For SiGe (zinc blende), the question is which share of Si replaced by Sn gives a volume per atom of 21.368 Å³, within 0.400 Å³. Calculations with LDA, run in VASP, are used to answer it. The runs were limited to 0, 25, 50, 75 and 100 %, and any answer has to be chosen from among these settings.

The first run, at 25 %, gives 22.686 Å³. That lies too high. To learn which way the value moves, a second run is made at 50 %. It gives 24.376 Å³. The last two results, joined by a straight line, reach the target at about 6 %. Taking the nearest available setting, 0 %, gives 21.104 Å³. The value is within the tolerance, which completes the search after three runs.

Each run mentioned above appears in the table below, listed in the order of execution.

| share replaced (%) | volume per atom (Å³) |
|---|---|
| 25 | 22.686 |
| 50 | 24.376 |
| 0 | 21.104 |